Search for a given maximum zone-centre phonon frequency without LO shift among crystals of three elements

The question was which of 10 crystals of three elements had a maximum zone-centre phonon frequency without LO shift of 186 cm⁻¹, within 20 cm⁻¹. The maximum zone-centre phonon frequency without LO shift was calculated for one candidate at a time with MACE-MPA-0 in MACE 0.3.16.

Below, the already known mean atomic mass is listed for every candidate.

| candidate | structure | mean atomic mass (u) |
|---|---|---|
| Ti2CdHg | Heusler | 102.18 |
| Ge2SnC3 | P3m1 | 50.00 |
| HfV4N5 | Immm | 45.23 |
| In2AuSb2 | Aea2 | 134.03 |
| Ti2AlGa | Cmmm | 48.11 |
| CaZn3S4 | Amm2 | 45.56 |
| B2PN | R3m | 16.65 |
| Tl3ICl2 | P-6m2 | 135.16 |
| HfNiSi2 | P4/mmm | 73.34 |
| InCuO2 | P6_3/mmc | 52.59 |

The search was guided by a trend seen earlier for crystals of three elements: where the mean atomic mass was higher, the maximum zone-centre phonon frequency without LO shift was mostly lower.

The first candidate was HfNiSi2, whose maximum zone-centre phonon frequency without LO shift came out as 326 cm⁻¹. Since the value exceeded the target, the next candidate was Ti2CdHg, with a higher mean atomic mass of 102.18 u. Its result was 172 cm⁻¹. The crystal therefore met the requirement, and the search stopped here.